The question was which of 12 point defects in crystals that contain sulfur reaches a change in volume per atom of -1.5 % within 0.2 %, and we answered it by calculating one candidate at a time with r2SCAN+rVV10 in VASP. Earlier calculations provide the distance to the site's neighbours for the candidates, as summarised in the table.

| candidate | crystal structure | defect | mean distance to neighbours (Å) |
|---|---|---|---|
| TaWS4 | P-6m2 | Sb-doped, cell of 24 atoms | 2.594 |
| Hf2TiSe3S3 | P3m1 | Bi-doped, cell of 36 atoms | 2.884 |
| Ge8Se7S | Pm | 12.5% Ga | 2.559 |
| Mo2Te3S | Cm | 8.33% P | 2.409 |
| Pt2Se3S | P3m1 | 3.7% Br | 2.659 |
| HfSeS | Cm | 16.7% N | 2.042 |
| PtSeS | P3m1 | 8.33% N | 2.187 |
| MoSeS | P3m1 | 25% Br | 2.695 |
| ZnPbS2 | R3m | Br-doped, cell of 28 atoms | 2.700 |
| HfSnS4 | P-3m1 | Al-doped, cell of 24 atoms | 2.452 |
| CdCu2GeS4 | Pmn2_1 | 6.25% Br | 2.649 |
| Sb2Te2S | R3m | 25% Bi, +1.2% biaxial strain in the (0001) plane | 3.171 |

Earlier results for point defects in crystals that contain sulfur show that those with a larger distance to the site's neighbours mostly have a larger change in volume per atom, which guides the choice among these candidates.

1. The search began with Sb2Te2S with 25% Bi, with a result of -0.3 %.
2. This is too high, so we turned to a crystal with a smaller distance to the site's neighbours: Bi-doped Hf2TiSe3S3, whose distance to the site's neighbours is 2.884 Å, gives 1.6 %.
3. The result for Bi-doped Hf2TiSe3S3 moved away from the target, against the rule of thumb, so the distance to the site's neighbours is clearly not all that counts. We continued the search nonetheless. Since the result is too high, we chose Al-doped HfSnS4, whose distance to the site's neighbours is smaller at 2.452 Å, and obtained -2.9 %.
4. The last two results, taken on a straight line, call for a distance to the site's neighbours near 2.586 Å, and the best match remaining, Sb-doped TaWS4 with 2.594 Å, gives 2.6 %.
5. A straight line through the last two results puts the target at a distance to the site's neighbours of about 2.488 Å. Of the remaining candidates, Ge8Se7S with 12.5% Ga (2.559 Å) comes nearest, and it gives -1.6 %.

This is within the tolerance, so the crystal sought has been found after five runs.